Search over biaxial strain in the (001) plane for a given minimum direct gap of NaCl (rock salt)

For NaCl (rock salt), we look for the biaxial strain in the (001) plane at which the minimum direct gap equals 5.05 eV within a tolerance of 0.01 eV. The answer is found by running PBE calculations in SIESTA at several settings. Runs can be carried out at -2.4, -1.2, 0, +1.2 and +2.4 % and at no other settings.

Starting at +2.4 %, the value obtained is 4.91 eV.

The search began at one end of the settings, where the result turned out too low. Only one direction was left open after that, and the following run, at +1.2 %, gave 4.98 eV.

Drawing a straight line through the two most recent results puts the target at about 0.0 %. The closest setting that can be used is 0 %, which gives 5.05 eV.

This meets the target of 5.05 eV within the tolerance, and the search stopped after three runs in total.

The table below lists every run described above in the order in which it was carried out.

```
strain (%)  minimum direct gap (eV)
2.4                            4.91
1.2                            4.98
0                              5.05
```